### On locating a prescribed formation energy among crystals of space group C2/m

One of 11 crystals of space group C2/m with a formation energy of −0.85 eV/atom, within a tolerance of 0.08 eV/atom, is sought. The candidates are calculated in turn with PBEsol, using VASP.

For each candidate, the mean nearest-neighbour distance has already been calculated. The values are given below.

| candidate | mean nearest-neighbour distance (Å) |
|---|---|
| NaLiTi2O4 | 2.0776 |
| NbCuS3 | 2.2184 |
| In2BiSbTe4 | 3.1256 |
| HfTa3C4 | 2.2253 |
| TiRuBi2O6 | 2.0363 |
| SrEuGa8 | 2.6794 |
| LaAgW2O8 | 1.9253 |
| WMo2N3 | 2.1574 |
| CdBi2O6 | 2.0829 |
| FeRu | 2.4892 |
| HfSi2Ge4SnO16 | 1.8678 |

For crystals of space group C2/m, a larger mean nearest-neighbour distance has mostly been found to go with a higher formation energy in earlier results, and the choice of the next candidate is guided accordingly.

The first candidate is NbCuS3, for which a formation energy of −0.56 eV/atom is obtained. To lower the result, a crystal with a smaller mean nearest-neighbour distance is required, and CdBi2O6, with 2.0829 Å, is selected. It gives −0.86 eV/atom. For CdBi2O6, a value of −0.86 eV/atom is found, which lies within the tolerance, and the search ends after two runs.